This section searches for the biaxial strain in the (0001) plane at which Ga4SeS3 (P3m1) has a mean nearest-neighbour distance of 2.3967 Å, within 0.0007 Å. The runs use PBE+D3(BJ) in GPAW 26.7.0. Results are available for 0, +0.5, +1 and +1.5 %, and nowhere in between.

Starting at +1.5 % gives a value of 2.4011 Å. It is known that stretching a crystal usually moves its atoms apart. With the current value too high, the next setting is +1 %, and it gives 2.3966 Å. With the target of 2.3967 Å met within the tolerance, the search ends.